This section searches 11 films that contain oxygen for one whose electron affinity is 4.106 eV, within 0.100 eV. Each candidate is calculated in turn with LDA in SIESTA 5.4.2. Before these calculations, the structures were relaxed with r2SCAN.

Earlier calculations give the following band gap for each of the candidates.

| candidate | crystal structure | film | band gap (eV) |
|---|---|---|---|
| ZrO2(100) | C2/m | 12.6 Å | 4.1 |
| Al2O3(11-20) | R3m | 9.0 Å | 3.4 |
| Ge2SnO6(001) | C2/c | 7.9 Å | 0.9 |
| ScInO3(11-20) | R3m | 5.1 Å | 1.9 |
| HfNbO4(100) | P-42_1m | 9.6 Å | 0.4 |
| Nb2O5(010) | Pmmn | 12.9 Å | 1.2 |
| GeO2(101) | rutile | 7.3 Å | 1.8 |
| Au2O3(010) | Fdd2 | 9.6 Å | 0.2 |
| In2O3(001) | C2/m | 19.8 Å | 0.6 |
| InGaZnO4(11-20) | R3m | 6.6 Å | 1.6 |
| ZrTiO4(110) | C2/m | 11.0 Å | 3.2 |

Since earlier results for films that contain oxygen show that those with a larger band gap mostly have a smaller electron affinity, the band gap of each candidate offered a guide to where its electron affinity would lie.

Starting with In2O3(001), the calculation gives 6.131 eV.

The result lies above the target. The next candidate therefore has a larger band gap: ZrTiO4(110), at 3.2 eV, which gives 4.075 eV.

This matches the target of 4.106 eV, so the search stops with this crystal.